**Matching a target band gap within sheets that contain hafnium**

Calculations with r2SCAN+D3(BJ) in VASP 6.6.1 are used, one candidate at a time, to find which of 10 sheets that contain hafnium reaches a band gap of 1.074 eV, allowing 0.040 eV. Earlier calculations give the mean nearest-neighbour distance of each candidate, as listed in the table below.

```
candidate,form,mean nearest-neighbour distance (Å)
ZrHf2Se5S,single layer,2.622
Hf2TiSe6,2 layers,2.606
HfTe2,2 layers,2.880
HfSeS,"turned 180°, Se over S",2.579
Hf2TeSe2S,2 layers,2.632
HfSnS4,single layer,2.543
HfS2,2 layers,2.536
ZrHf2Se6,2 layers,2.666
HfSnTe2Se2,single layer,2.737
Hf2TiSe3S3,2 layers,2.524
```

The choice is guided by earlier results for sheets that contain hafnium, in which the band gap mostly falls as the mean nearest-neighbour distance rises.

1. The search opens with HfS2, for which the result is 1.591 eV.
2. That is too high, so a crystal with a larger mean nearest-neighbour distance is chosen next: Hf2TeSe2S, whose mean nearest-neighbour distance is 2.632 Å. It gives 0.353 eV.
3. By a linear estimate from the last two results, the target corresponds to a mean nearest-neighbour distance near 2.576 Å. The closest remaining candidate is HfSeS (2.579 Å), which yields 1.048 eV.

This meets the target of 1.074 eV within the tolerance, so this crystal is the match, after three runs.